This search looks for an electron affinity of 4.0 eV, within 0.1 eV, among 9 films that contain oxygen. Each candidate is calculated in turn, using RPBE in SIESTA. Structure relaxation was done with PBEsol prior to the calculations listed here.

For each candidate, the band gap is known from earlier calculations. The table shows these values.

```
candidate,crystal structure,film,band gap (eV)
Ti3Zn2O8(0001),R-3m,9.4 Å,2.519
LaLuY2O6(11-20),P3m1,7.4 Å,3.155
TiGeO4(100),Cmmm,6.4 Å,2.651
NbGaO4(010),Cmmm,13.4 Å,1.861
LaMg2TaO6(11-20),R-3,11.1 Å,3.931
AlGaO3(11-20),R3c,4.9 Å,2.130
GeSnO4(001),P2_1/c,9.8 Å,0.861
TaCuO3(11-20),R-3c,10.3 Å,1.300
ZrHfO4(110),I4_1/a,3.6 Å,3.732
```

Among films that contain oxygen, a larger band gap mostly goes with a smaller electron affinity. Earlier results show this, and the search uses it.

Candidate 1 is NbGaO4(010), with a result of 5.1 eV. The result is above the target. Next is Ti3Zn2O8(0001), whose band gap is larger, at 2.519 eV. It gives 4.0 eV. This is the one that was looked for. The search stops after two runs.